# On the strain along [100] under uniaxial stress required for a target volume per atom in Mg5ZnS6 (C2/m)

The question addressed here is at which strain along [100] under uniaxial stress the volume per atom of Mg5ZnS6 (C2/m) equals 17.71 Å³ to within 0.02 Å³. Calculations with SevenNet-0 in SevenNet are used to answer it. The available runs are restricted to the settings -2, -1, 0, +1 and +2 %.

A first calculation at 0 % gives 17.62 Å³. As the current value is too low and stretching a crystal usually gives it more volume, the search moves to +2 %. The result there is 17.79 Å³. A linear estimate from the last two runs places the target near +1.1 %. The closest setting available, +1 %, yields 17.71 Å³. The result agrees with the target of 17.71 Å³ within the tolerance, so no further run is needed.